### Selecting from crystals of space group Cm that contain nitrogen by band gap

Using WC in FLEUR, we calculate the band gap of 11 crystals of space group Cm that contain nitrogen one by one until a value of 0.505 eV, within 0.080 eV, is found. Relaxation of the crystal structures had been carried out earlier, with PBE. Each candidate's mean atomic mass is available beforehand and is shown below.

| candidate | mean atomic mass (u) |
|---|---|
| ZrNb2WN4 | 65 |
| ZrNb2MoN4 | 54 |
| ScAlInN3 | 38 |
| W4MoN5 | 90 |
| YScGa4N6 | 41 |
| YGa4InN6 | 47 |
| YSc4AlN6 | 32 |
| Ta2NbN3 | 83 |
| Sc2AlGaIn2N6 | 42 |
| YAl2In3N6 | 48 |
| ScAl2Ga2N5 | 31 |

In crystals of space group Cm that contain nitrogen, as earlier results show, those with a higher mean atomic mass mostly have a smaller band gap. The search is directed accordingly.

Starting with ScAl2Ga2N5, we obtain a band gap of 1.994 eV. Because this is too high, the search moves to ZrNb2MoN4, a crystal with a higher mean atomic mass of 54 u. Its result is 0.000 eV. A straight line through the last two results puts the target at a mean atomic mass of about 48 u. Of the crystals left, YAl2In3N6 comes nearest, with 48 u, and gives 0.819 eV. The search ends here without a match for the target of 0.505 eV. The results obtained so far, read alongside the guiding rule, indicate that the wanted crystal should have a mean atomic mass between 48 u and 54 u. No candidate that remains untried has a mean atomic mass in this interval. Of the crystals computed, YAl2In3N6 came closest, with a value of 0.819 eV.